# Finding the biaxial strain in the (001) plane at which RbMnSb (P4/nmm) reaches a chosen volume per atom

This part asks at which biaxial strain in the (001) plane the volume per atom of RbMnSb (P4/nmm) comes to 29.358 Å³, with a tolerance of 0.060 Å³. To answer this, calculations were run with PBEsol in VASP. It should be kept in mind that runs are possible only at -1.5, 0, +1.5 and +3 %.

The search starts at 0 %, where the result is 29.739 Å³. The current result is too high. From physics it is known that stretching a crystal usually gives it more volume. Following this, the next run used -1.5 % and gave 29.348 Å³. With this value inside the tolerance, the search is finished.